### Picking a crystal from crystals that contain magnesium by its effective electron mass

One of 14 crystals that contain magnesium is wanted with an effective electron mass of 0.196 mₑ, within 0.010 mₑ. Candidates are calculated one at a time with PBEsol+D3(BJ), using GPAW 26.7.0. Before these calculations, the crystal structures had been relaxed with a different method, PBE. Previous calculations supply the starting point here, namely the minimum direct gap of each candidate:

<table>
<tr><th>candidate</th><th>structure</th><th>minimum direct gap (eV)</th></tr>
<tr><td>Mg4Te3S</td><td>P-4m2</td><td>1.980</td></tr>
<tr><td>MgZn2CdS4</td><td>Pm</td><td>1.764</td></tr>
<tr><td>MgZnCd2O4</td><td>Pm</td><td>0.421</td></tr>
<tr><td>MgSiAs2</td><td>Pna2_1</td><td>1.370</td></tr>
<tr><td>Mg2Zn2TeSe3</td><td>Cm</td><td>1.308</td></tr>
<tr><td>SrMg2Bi2</td><td>P-3m1</td><td>0.436</td></tr>
<tr><td>Mg3Zn2CdO6</td><td>Cm</td><td>1.282</td></tr>
<tr><td>SrMgCl4</td><td>Cmc2_1</td><td>4.716</td></tr>
<tr><td>SrMg2P2</td><td>P-3m1</td><td>2.078</td></tr>
<tr><td>SrMg2As2</td><td>P-3m1</td><td>1.391</td></tr>
<tr><td>SrMg2Sb2</td><td>P-3m1</td><td>1.503</td></tr>
<tr><td>MgZnGa4O8</td><td>F-43m</td><td>2.681</td></tr>
<tr><td>MgZn2CdS4</td><td>P3m1</td><td>1.459</td></tr>
<tr><td>Mg3Cd3Te5Se</td><td>P3m1</td><td>1.033</td></tr>
</table>

In earlier calculations on crystals that contain magnesium, a larger minimum direct gap has mostly been accompanied by a larger effective electron mass, which gives the search a sensible direction.

To start with, SrMg2P2 is calculated and gives 0.384 mₑ. Being too high, the result points towards a smaller minimum direct gap, so MgZnCd2O4 is tried next. Its minimum direct gap is 0.421 eV, and it yields 0.123 mₑ. On a linear estimate from the last two results, the target lies at a minimum direct gap near 0.884 eV. Mg3Cd3Te5Se, with 1.033 eV, is the closest of the remaining crystals and gives 0.108 mₑ. The result for Mg3Cd3Te5Se moved away from the target, against the rule of thumb, so the minimum direct gap is evidently not all that counts. The search goes on. Since the value is below the target, the search moves to a crystal with a larger minimum direct gap, namely MgZn2CdS4 (Pm) (1.764 eV), which gives 0.170 mₑ. Following a straight line through the last two points leads to a minimum direct gap of about 2.071 eV. The best match left is Mg4Te3S, with 1.980 eV, and the calculation returns 0.199 mₑ. That falls inside the tolerance, so this is the crystal the search set out to find.